**Lattice parameter c of Ga2SbAs (P-4m2) as a function of pressure**

At which pressure does the lattice parameter c of Ga2SbAs (P-4m2) equal 3.03 Å, within 0.01 Å? The question is answered by PBE calculations in GPAW 26.7.0. The admissible settings for a run are limited to 0, 1, 2 and 3 GPa.

At 2 GPa, the first run yields 3.05 Å. At this stage the result was too high. It is known that pressure usually shortens the lattice parameters. Accordingly, the search moved to 3 GPa, where the calculated value was 3.03 Å. This satisfies the tolerance. In total the search comprised two runs.